# Search among crystals of the NiAs type that contain arsenic for a wanted density of states near the Fermi level

Using FLEUR with PBE, the density of states near the Fermi level was computed candidate by candidate to find which of 9 crystals of the NiAs type that contain arsenic comes to 0.58 states/eV per atom within 0.02 states/eV per atom. Prior to computing the properties, each structure was relaxed with PBEsol.

For each candidate, the known mean atomic mass is given in the following table.

```
candidate  mean atomic mass (u)
TiAs                         61
VAs                          63
GaAs                         72
CrAs                         63
FeAs                         65
TaAs                        128
MnAs                         65
MoAs                         85
NiAs                         67
```

Earlier results for crystals of the NiAs type that contain arsenic show that those with a higher mean atomic mass mostly have a lower density of states near the Fermi level. This trend guided the choice of candidates. The search opens with FeAs, whose density of states near the Fermi level comes out at 0.85 states/eV per atom. Too high. A crystal with a higher mean atomic mass is chosen, MoAs (85 u), and gives 0.51 states/eV per atom. Since the value is below the target, the next choice is GaAs, whose mean atomic mass is lower at 72 u. The result is 0.42 states/eV per atom. The result for GaAs moved away from the target, contrary to the rule of thumb, so the mean atomic mass is evidently not all that counts. Since the value falls short, a candidate with a lower mean atomic mass comes next. That is NiAs (67 u), which gives 0.56 states/eV per atom. Because this result lies within the tolerance, this crystal is the one sought, identified after four runs.